This workflow searches 13 crystals of space group P3m1 for one whose maximum zone-centre phonon frequency without LO shift equals 541 cm⁻¹ to within 10 cm⁻¹, calculating candidates one after another with rVV10 in the unnamed code.

The table below gives the mean atomic mass of each candidate, which is available before the search begins.

| candidate | mean atomic mass (u) |
|---|---|
| W4Te7Se | 142.29 |
| ZnPbSe2 | 107.63 |
| W4TeS7 | 90.62 |
| InGeSb3S7 | 64.76 |
| Bi5PTe3Se3 | 141.30 |
| WTeS | 114.50 |
| Bi5AsTe3Se3 | 144.96 |
| BiTeI | 154.49 |
| Bi5SbTe7Se2 | 147.85 |
| ZnGe2SnO5 | 45.48 |
| Re4Te5S3 | 123.25 |
| WSnSe2S2 | 87.44 |
| Ga3InTe4 | 104.30 |

Since, among crystals of space group P3m1, the maximum zone-centre phonon frequency without LO shift has mostly been lower where the mean atomic mass is higher, the workflow takes this into account when choosing the next candidate. The first calculation, for Ga3InTe4, yields 259 cm⁻¹. The result falls short of the target, so the search moves to ZnGe2SnO5, whose mean atomic mass of 45.48 u is lower. It gives 535 cm⁻¹. Since the result lies within the tolerance around the target of 541 cm⁻¹, this crystal is the one sought, and the search is complete.